Identification of a crystal with a specified minimum optical phonon frequency among crystals that contain indium

The task was to find which of 12 crystals that contain indium has a minimum optical phonon frequency of 81.0 cm⁻¹, within 2.0 cm⁻¹. The minimum optical phonon frequency was calculated for one candidate at a time with PET-OMAD-S in UPET. The table below records the volume per atom of each candidate, as obtained in earlier calculations.

| candidate | volume per atom (Å³) |
|---|---|
| In5AsP4 (Cm) | 25.9 |
| Ga2In3Sb4As (R3m) | 30.9 |
| AlIn4SbAs6 (C222) | 28.1 |
| Ga2InAs3 (Imm2) | 24.5 |
| Sc3GaIn3N7 (R3m) | 11.5 |
| LiInS2 (I-42d) | 22.4 |
| YIn4N5 (Immm) | 12.9 |
| Ga2InSb3 (Imm2) | 30.4 |
| V3In3N8 (Pm) | 14.5 |
| La3InN (Pm-3m) | 26.5 |
| LiIn2AgS4 (I-4) | 23.1 |
| In6SbAs3P2 (Cm) | 28.2 |

Among crystals that contain indium, earlier data showed volume per atom and minimum optical phonon frequency mostly moving in opposite directions: a larger volume per atom usually meant a lower minimum optical phonon frequency. Candidates were picked accordingly. The initial candidate, AlIn4SbAs6, yielded a minimum optical phonon frequency of 32.3 cm⁻¹. To bring the value up, a smaller volume per atom was needed. YIn4N5, at 12.9 Å³, was calculated and returned 99.0 cm⁻¹. To bring the value down, a larger volume per atom was needed. LiInS2, at 22.4 Å³, was calculated and returned 82.3 cm⁻¹. This crystal matched the requirement, and the search ended after three runs.